The task is to identify which of 12 crystals that contain palladium reaches a density of 8.55 g/cm³ within 0.20 g/cm³. Calculations with PBEsol in VASP 6.6.1 treat one candidate at a time. The following table gives the known mean atomic mass of every candidate.

| candidate | structure | mean atomic mass (u) |
|---|---|---|
| Au2Pd2SnSb | Pmm2 | 141 |
| Ti2TaPd3Ge3 | Amm2 | 90 |
| ZnNiPd2 | Pmm2 | 84 |
| MnFe11Pd2Pt2 | Amm2 | 80 |
| CrPd3 | Cu3Au type | 93 |
| Cu2PdSn | P2_1/m | 88 |
| MnPd2Ge | Heusler | 85 |
| NiPd2PtSi4 | Pm | 72 |
| NiPdPtSi6 | Imm2 | 59 |
| Pd2Pt2Si3Ge | Pm | 95 |
| Co3Pd2PtSi3 | Amm2 | 74 |
| Ti2NbVPdSi3 | Pmm2 | 54 |

Among crystals that contain palladium, a higher mean atomic mass mostly goes with a higher density, according to earlier results. The search makes use of this. For MnPd2Ge, the first candidate, the calculation gives 9.86 g/cm³. Too high a value calls for a lower mean atomic mass, so NiPd2PtSi4 (72 u) follows. It gives 8.60 g/cm³. This crystal matches the target 8.55 g/cm³, so the search stops here after two runs.